Question: which biaxial strain in the (001) plane gives NbCo2 (cubic Laves) a strain normal to the plane of 2.22 %, within 0.20 %? It is answered by runs with PET-MAD-S 1.6 in UPET 0.3.1. The setting must be one of -2, -1, +1 and +2 %, as no other runs are possible.

To begin, +1 % is tried, giving −1.04 %. The value so far is too low. Since a crystal that is stretched in a plane usually gets thinner across it, the next setting is −2 %, which gives 2.13 %. Here the result meets the target of 2.22 % within the tolerance, and the search is finished.